Among 14 crystals that contain manganese, I looked for one with a volume per atom of 10.744 Å³ to within 0.400 Å³, running PBEsol in the unnamed plane-wave code on one candidate after the other. The following list gives the mean atomic mass of each candidate, known in advance.

```
candidate           mean atomic mass (u)
YMnGa (P4/nmm)                        71
Mn3PtRu2Sb3 (P3m1)                   103
MnFeNiPt (P4mm)                       91
MnCoB2 (Pmc2_1)                       34
MnRuGe (P6_3/mmc)                     76
TaMnB4 (Pmmm)                         47
Hf2MnAs2 (Cm)                        112
MnFe3 (Pmma)                          56
MnFeNi6 (P4/mmm)                      58
MnReGe2 (P2_1)                        97
LuMnCo (Imma)                         96
LiMn2FeO6 (R3)                        27
YTa3Mn3Ge6 (P6mm)                     95
DyMn2Si2 (I4/mmm)                     66
```

The choice follows a trend seen in earlier results for crystals that contain manganese: those with a higher mean atomic mass mostly have a larger volume per atom as well.

For DyMn2Si2, the first candidate, the result is 15.043 Å³.

To bring the value down, the next candidate has a lower mean atomic mass: MnCoB2 (34 u). The result is 7.813 Å³.

From the last two results, the linear estimate is a mean atomic mass of about 47 u. Among those left, TaMnB4 is nearest with 47 u. It gives 8.346 Å³.

The result is below the target, so I moved to a crystal with a higher mean atomic mass, namely MnFeNi6 at 58 u. It gives 10.730 Å³.

This is close enough to 10.744 Å³, and the search ends here after four runs.